### Pressure as a means of setting the lattice parameter b of TiCo2Mo2Si3 (Cmcm)

Calculations with PBE in GPAW are used to locate the pressure at which the lattice parameter b of TiCo2Mo2Si3 (Cmcm) reaches 9.89 Å to within 0.01 Å. Runs are limited to 0, 2, 4 and 6 GPa, and no intermediate settings are available.

We begin at 0 GPa, which gives 9.96 Å. Physically, pressure usually shortens the lattice parameters. As the value so far is too high, the next run was made with 4 GPa, which yields 9.89 Å. This lies within the tolerance, and the search is complete after two runs in total.